Adjustment of biaxial strain in the (10-10) plane to reach a set volume per atom for MgZnO2 (P-6m2)

The aim was to find the biaxial strain in the (10-10) plane at which the volume per atom of MgZnO2 (P-6m2) reached 11.094 Å³, within 0.010 Å³. This was determined by calculations with PBE+U in VASP. The runs were restricted to the following settings: -2.25, -1.5, -0.75 and 0 %.

At −2.25 %, the starting point, the result was 11.025 Å³. It was known that stretching a crystal usually gives it more volume. As the value was too low, −1.5 % was chosen next, and it gave 11.100 Å³. The target of 11.094 Å³ was thereby met within the tolerance, and the search ended after two runs.